Cd8TeSe3S4 (Pm): reaching a target lattice parameter a by varying the share of Cd replaced by Zn

The lattice parameter a of Cd8TeSe3S4 (Pm) depends on the share of Cd replaced by Zn. We look for the share of Cd replaced by Zn that gives 7.000 Å, within 0.030 Å. For this we run PBE calculations in the unnamed code. Settings in between cannot be run. The allowed settings are 0, 12.5, 50, 87.5 and 100 %.

The first run is at 0 %. It gives 7.480 Å. The first run used the setting at one end of the range, and its result was too high. Only settings on one side of it are left. The next run uses 50 %. It gives 7.227 Å.

A straight line through the last two runs reaches the target at about 95 %. The nearest available setting is 100 %. It gives 6.911 Å. A linear estimate from the last two runs points to about 86 %. We take the nearest setting, 87.5 %. The result is 6.988 Å. This value is close enough to the target. No further runs are needed.